Finding the biaxial strain in its plane that gives Bi3SbTe6 (single layer) a target electron affinity

We search for the biaxial strain in its plane that sets the electron affinity of Bi3SbTe6 (single layer) to 4.42 eV within 0.04 eV. Each run uses PBEsol in VASP. Calculations are available only at -2.4, -1.2, 0, +1.2 and +2.4 %.

We begin with -1.2 %, which gives 4.22 eV.

This is below the target. We probe a second setting, +1.2 %, to find the trend. The result is 4.60 eV.

A linear estimate places the target near +0.1 %. The closest available setting is 0 %. The run gives 4.42 eV.

It matches 4.42 eV within the tolerance. The search ends after three runs.